### Matching a set band gap within a group of crystals that contain aluminium

Task: find which of 10 crystals that contain aluminium has a band gap of 5.910 eV within 0.200 eV, calculating the band gap with PBE0 in VASP for one candidate at a time. The geometries come from an earlier relaxation with r2SCAN. The table gives the known mean atomic mass for every candidate.

| candidate | structure | mean atomic mass (u) |
|---|---|---|
| V2AlBiO8 | P-1 | 39 |
| InAlSb2 | R3m | 96 |
| ScAl3N4 | Cm | 23 |
| AlGaBiAs | I2_12_12_1 | 95 |
| ScAl3Ga4N8 | Pm | 32 |
| Al5As3P2 | Imm2 | 42 |
| AlIn5P6 | Cm | 66 |
| AlIn5As5P | Pm | 84 |
| Al2O3 | Pbcn | 20 |
| ScAl2GaO6 | P-3m1 | 26 |

The choice is guided by earlier results for crystals that contain aluminium: a higher mean atomic mass mostly means a smaller band gap. For V2AlBiO8, tried first, the band gap comes out at 3.849 eV. The result is too low. Al2O3, with the lower mean atomic mass of 20 u, follows and gives 8.299 eV. Linear estimate from the last two results: mean atomic mass about 30 u. Closest remaining: ScAl3Ga4N8 at 32 u, result 4.714 eV. A linear estimate places the target near a mean atomic mass of 28 u. Of the remaining candidates, ScAl2GaO6 (26 u) is closest and yields 5.944 eV. This crystal is therefore the answer, found after four runs.